This section asks what strain along [110] under uniaxial stress brings the volume per atom of CaC2 (I4/mmm) to 16.11 Å³. A tolerance of 0.04 Å³ applies, and the calculations use PW91 in VASP. Runs can be carried out at -3, -1.5, 0, +1.5 and +3 %, and at no other setting.

The first setting tried is −1.5 %. It gives 15.92 Å³. So far the value is too low. The relevant fact is that stretching a crystal usually gives it more volume. Accordingly, +1.5 % is tried next. Its result is 16.27 Å³. Drawing a straight line through the two latest points places the target near +0.1 %. The run is made at 0 %, the nearest available setting, and gives 16.09 Å³. This meets the target of 16.11 Å³ within the tolerance. Three runs were needed in total.

The table below lists all runs described above. They appear in the order in which they were made.

| strain (%) | volume per atom (Å³) |
|---|---|
| −1.5 | 15.92 |
| 1.5 | 16.27 |
| 0 | 16.09 |